## Finding a set maximum gap near the Fermi level among phosphorus-doped crystals

Which of 11 phosphorus-doped crystals has a maximum gap near the Fermi level of 2.222 eV, within 0.080 eV? Runs with PBE in the unnamed code test one candidate at a time. Earlier calculations give the change in volume per atom of each candidate. The table lists them.

| candidate | crystal structure | defect | change in volume (%) |
|---|---|---|---|
| TiO2 | P4_2/mnm | P-doped, cell of 24 atoms | 11.04 |
| Al2CS | R3m | P-doped, −3.6% biaxial strain in the (0001) plane, cell of 28 atoms | 0.88 |
| ZrHf3O8 | P1 | P-doped, cell of 24 atoms | 4.06 |
| ZnS | R3m | P-doped, cell of 30 atoms | 0.13 |
| Si7Ge | Pm | P-doped, cell of 32 atoms | -0.35 |
| RbNaH2O2 | Pm | P-doped, +1% biaxial strain in the (001) plane, cell of 36 atoms | 4.52 |
| La2O3 | P-3m1 | P-doped, cell of 30 atoms | 4.81 |
| BaSr2MgGe2O8 | P-3m1 | P-doped, cell of 28 atoms | 4.49 |
| Cd6Te2SeS3 | P31m | P-doped, cell of 36 atoms | -0.21 |
| PbSe | rock salt | P-doped, cell of 32 atoms | -1.28 |
| RbCa2AsSe | I-4m2 | P-doped, cell of 25 atoms | 0.02 |

Guide for the search: in earlier results for phosphorus-doped crystals, the maximum gap near the Fermi level is mostly larger where the change in volume per atom is larger.

The first candidate, P-doped Al2CS, gives 0.566 eV.

Too low. So the next candidate has a larger change in volume per atom. This is P-doped La2O3, at 4.81 %. Result: 2.405 eV.

A linear estimate places the target near a change in volume per atom of 4.42 %. The next candidate is P-doped BaSr2MgGe2O8 (4.49 %), the closest of those remaining, with a result of 2.251 eV.

The result is within the tolerance. This crystal is the answer. The search took three runs.